# A search among crystals that contain zinc for a chosen minimum direct gap

Of 17 crystals that contain zinc, the aim was to identify one with a minimum direct gap of 2.1 eV, to within 0.1 eV. The minimum direct gap was obtained with PBE+U in VASP 6.6.1, candidate by candidate.

For all candidates, the mean atomic mass had already been established. It is listed below.

```
candidate           mean atomic mass (u)
Zn2SeS (P3m1)                         60
MgZn2O3 (P3m1)                        34
MgZnO2 (P-4m2)                        30
ZnCdO2 (P-4m2)                        52
Zn4Se3O (R3m)                         64
ZnF2 (rutile)                         34
ZnPbS2 (P3m1)                         84
MgZnO2 (P-6m2)                        30
Zn4TeSe3 (R3m)                        78
MgZnO2 (P3m1)                         30
Zn4Se3S (R3m)                         66
Zn3CdO4 (P3m1)                        47
ZnGeP2 (I-42d)                        50
ZnCdO2 (P3m1)                         52
ZnSe (zinc blende)                    72
HfZn2SiO6 (R3)                        43
ZnCdTe2 (P3m1)                       108
```

Among crystals that contain zinc, earlier results had shown that a higher mean atomic mass was mostly accompanied by a smaller minimum direct gap. I used this to choose the next candidate. First, Zn4Se3S was calculated, with a result of 1.5 eV. Since the result was too low, the next candidate was chosen with a lower mean atomic mass. This was ZnCdO2 (P-4m2) (52 u), which gave 0.2 eV. Contrary to the rule of thumb, ZnCdO2 (P-4m2) moved the result away from the target. The mean atomic mass evidently did not decide the outcome on its own, and the search went on. To bring the value up, the search moved to a lower mean atomic mass: MgZnO2 (P-4m2), with 30 u, gave 2.3 eV. The result was too high. A candidate with a higher mean atomic mass was therefore chosen, MgZn2O3 at 34 u, and it gave 2.1 eV. The search therefore ended with this crystal, which came within the tolerance of the target.